Screening crystals that contain cobalt for a chosen elastic constant C44

The task is to find which of 10 crystals that contain cobalt has an elastic constant C44 of 20 GPa, within 5 GPa. The elastic constant C44 is calculated for one candidate at a time, with PET-MAD-S 1.6 in UPET. The following table gives the volume per atom of each candidate. The values come from earlier calculations.

| candidate | structure | volume per atom (Å³) |
|---|---|---|
| CoSi2 | fluorite | 12.471 |
| CoCuSeO | R3m | 13.936 |
| Co2NCl | P-4m2 | 12.409 |
| AlCo | CsCl type | 11.219 |
| Al2CoRu | Heusler | 12.333 |
| CoPdSeO | R3m | 13.809 |
| Co2NF | P-4m2 | 9.750 |
| CoSi | P2_13 | 10.489 |
| CoPtSeO | R3m | 13.632 |
| NaLiCo2O4 | R-3m | 8.630 |

Within crystals that contain cobalt, the elastic constant C44 is mostly lower where the volume per atom is larger. This rule from earlier results directs the search.

A first calculation for CoSi yields an elastic constant C44 of 122 GPa. The target is lower than this. A larger volume per atom is needed. CoCuSeO, with 13.936 Å³, yields 16 GPa. The tolerance is met. The search ends after two runs.